The change in volume per atom of 11 point defects in crystals that contain selenium is calculated one by one with PBEsol (VASP) until one reaches 2.5 % within 0.1 %.

Candidates with their distance to the site's neighbours, as calculated before:

```
candidate     crystal structure                                                               defect  mean distance to neighbours (Å)
CdHg3Se4                  P-42m  Mg-doped, −0.5% biaxial strain in the (001) plane, cell of 32 atoms                             2.58
ZnCd3Se2S2                   Pm                    8.33% In, +1.2% biaxial strain in the (001) plane                             2.63
MgCr5Se8                  F-43m                                           Cl-doped, cell of 28 atoms                             2.54
Cd3Hg3SeS5                 P3m1                                           Ga-doped, cell of 36 atoms                             2.33
Y2Se2S                    P-6m2   As-doped, −1% biaxial strain in the (0001) plane, cell of 35 atoms                             2.61
Bi2Sb2Te3Se3               C2/m                                            I-doped, cell of 30 atoms                             3.19
MgCd3Se2S2                 P3m1                                           Au-doped, cell of 32 atoms                             2.55
VAgSeO                     Pmm2                                                                25% N                             1.83
AlInAg2Se4                  I-4                                           Si-doped, cell of 32 atoms                             2.36
Zn6SeS5                    P3m1                                           Cd-doped, cell of 36 atoms                             2.52
Cd2SeS                     P3m1                                           Cu-doped, cell of 36 atoms                             2.37
```

Earlier results for point defects in crystals that contain selenium show that a larger distance to the site's neighbours mostly goes with a larger change in volume per atom. This guides the choice of candidates here.

VAgSeO with 25% N first. Result −0.7 %. To bring the result up, ZnCd3Se2S2 with 8.33% In is calculated next, with a larger distance to the site's neighbours of 2.63 Å. It gives 0.5 %. This is too low, so the next candidate has a larger distance to the site's neighbours: I-doped Bi2Sb2Te3Se3, with 3.19 Å. It gives 2.5 %. That meets the target of 2.5 %, so this crystal is the one looked for. Stopped after three runs.